# Searching crystals of space group I-42d that contain oxygen for a wanted band gap

Which of these 9 crystals of space group I-42d that contain oxygen has a band gap of 4.21 eV, within 0.20 eV? I answered this with PBEsol calculations in VASP 6.6.1, one candidate after another.

I list the mean nearest-neighbour distance of each candidate here, as known from earlier calculations.

```
candidate  mean nearest-neighbour distance (Å)
CuBO2                                    1.644
LiBO2                                    1.602
Mg2TiO4                                  1.864
MgCdO2                                   2.030
CaBeO2                                   1.827
InCuO2                                   2.063
ZnCuO2                                   1.955
SnO2                                     1.955
Zn2SiO4                                  1.737
```

For crystals of space group I-42d that contain oxygen, earlier results suggest that the band gap is mostly smaller when the mean nearest-neighbour distance is larger. I pick the next candidate with this in mind.

The first candidate is MgCdO2, and its band gap comes out as 1.15 eV. To bring the value up I go to a smaller mean nearest-neighbour distance: CaBeO2 at 1.827 Å gives 4.85 eV. Going by a straight line through the last two results, the target lies near a mean nearest-neighbour distance of 1.862 Å. The closest remaining candidate is Mg2TiO4, at 1.864 Å, which gives 4.28 eV. The result is close enough to 4.21 eV, which makes this the crystal I was after.